We want to find the pressure at which AlIr (CsCl type) has a density of 14.12 g/cm³, within 0.03 g/cm³. To find it, we use calculations with PBEsol, carried out in Quantum ESPRESSO. Calculations are available only at the following settings: 0, 2.5, 5 and 10 GPa.

At 0 GPa, the first calculation gives 13.62 g/cm³. The value so far is too low. Since pressure raises the density, the next setting should lie on the side this indicates, so we try 5 GPa. It gives 13.89 g/cm³.

Taking the last two runs and joining them with a straight line, we expect the target at roughly 9.3 GPa. The closest available setting, 10 GPa, gives 14.14 g/cm³. With this, the target of 14.12 g/cm³ is met within the tolerance, and the search is complete.